Search over shear strain between [001] and [100] for a target mean nearest-neighbour distance in NiPt (P4/mmm)

Sought here is the shear strain between [001] and [100] at which NiPt (P4/mmm) attains a mean nearest-neighbour distance of 2.6224 Å, within 0.0020 Å, as calculated with PET-OMat-S in UPET. For this search, the permitted settings are 0, +1.5, +3 and +4.5 % and no others.

Starting at 0 %, the calculation yields 2.6376 Å. Because the opening run already used the outermost setting and came out too high, the search could move in one direction only. The next run used +1.5 %, with the result 2.6237 Å. The target of 2.6224 Å is met within the tolerance, and no further runs are needed.